**The volume per atom of GeSn (zinc blende) as a function of pressure, and where it meets the target**

The question is at which pressure the volume per atom of GeSn (zinc blende) reaches 27.7 Å³, to within 0.1 Å³. We answer it by calculation with PET-OMat-S in UPET 0.3.1. The calculations are limited to a fixed set of settings, namely 0, 1.5, 3, 4.5 and 6 GPa, and no values in between are available.

The first calculation is done at 0 GPa. It gives 30.0 Å³.

The value so far is too high. Since pressure lowers the volume per atom, the next setting should lie on the side this indicates, and so we take 3 GPa, which gives 28.3 Å³.

A straight line through the last two runs reaches the target at about 4.1 GPa. The nearest available setting is 4.5 GPa, and it gives 27.7 Å³.

With this the target of 27.7 Å³ is reached within the tolerance, and the search ends after three runs.

In order of execution, the runs discussed so far are summarised below.

| pressure (GPa) | volume per atom (Å³) |
|---|---|
| 0 | 30.0 |
| 3 | 28.3 |
| 4.5 | 27.7 |